We look for the biaxial strain in the (100) plane at which Co2CuRu (Cm) has a density of 9.984 g/cm³. A difference of 0.040 g/cm³ is allowed. The runs use PBE in Quantum ESPRESSO 7.5. We can only run the calculation at -3, -1.5, 0, +1.5 and +3 %. No other settings are available.

We start at 0 %. The result is 9.752 g/cm³. So far the result is too low. Because stretching a crystal usually lowers its density, the next setting is -1.5 %. It gives 9.957 g/cm³. This meets the target. The search is over after two runs.